Here we're looking for the biaxial strain in the (0001) plane that gives Zn6SeS5 (P3m1) a density of 4.383 g/cm³, within 0.006 g/cm³. The calculations are done with Stillinger-Weber in LAMMPS. We can only run it at -3, -2, -1 and 0 %, so those are the settings to pick from.

At 0 %, the result is 4.300 g/cm³. So far the result is too low. The physics helps here: stretching a crystal usually lowers its density. Following that, we pick −1 %, which comes out at 4.343 g/cm³.

A straight line through the last two runs hits the target at about −1.9 %. The nearest setting we can use is −2 %, which gives 4.383 g/cm³. This is close enough to 4.383 g/cm³, within the tolerance, so the search is done after three runs.